### Which biaxial strain in the (001) plane gives Y2ScInN4 (P2/m) the minimum direct gap we want?

Using PBEsol in Quantum ESPRESSO, I look for the biaxial strain in the (001) plane at which the minimum direct gap of Y2ScInN4 (P2/m) equals 0.714 eV, within 0.006 eV. Keep in mind that the calculations cover just -2.4, -1.6, -0.8 and 0 %. Values in between were not computed.

Starting at -0.8 %, I obtain 0.688 eV. The value is below the target. With a single run I cannot tell the direction, so I try 0 % next and get 0.716 eV. That is within the tolerance, which ends the search.